# Finding a target Debye temperature in crystals of space group P4/mmm

Among 14 crystals of space group P4/mmm, we look for a Debye temperature of 507 K within 20 K. Candidates are run one after another, with PBEsol in the unnamed plane-wave code. The table lists the known mean atomic mass of every candidate.

```
candidate,mean atomic mass (u)
HfNbGe2,104.2
SrSn2PbO6,62.8
NbCo2Rh,78.4
AlIr2W,148.8
TiAl5Rh,40.8
HfV3N4,48.4
YAlN2,36.0
Sc3AuRu2,89.0
NiRuSi4,45.4
Al2RhMo,63.2
Gd4BiSbN4,101.6
La2CuPd,111.9
Ba2InSbO6,60.7
BaYSe2F,80.6
```

We use a trend from earlier results for crystals of space group P4/mmm: where the mean atomic mass is higher, the Debye temperature is mostly lower.

First candidate: HfNbGe2, with 304 K. Since the result is too low, the next candidate has a lower mean atomic mass: Al2RhMo, at 63.2 u, giving 501 K. The result meets the target of 507 K, so this is our crystal.